**Finding the strain along [100] under uniaxial stress that gives TaNbN2 (Amm2) a chosen uniaxial stress**

At which strain along [100] under uniaxial stress does the uniaxial stress of TaNbN2 (Amm2) reach 2.9 GPa, within 0.6 GPa? We answer this with r2SCAN calculations in VASP. The setting must come from the list -1, -0.5, +0.5 and +1 %, as these are the only values at which a run is possible.

We begin at -0.5 % and obtain -3.1 GPa. The value so far is too low. Since more stretching needs more tensile stress, the next run moves to +1 %, which gives 6.1 GPa. Drawing a straight line through the last two results, we expect the target at about +0.48 %. The nearest setting we can use is +0.5 %, which yields 3.1 GPa. This meets the target 2.9 GPa within the tolerance and ends the search after three runs.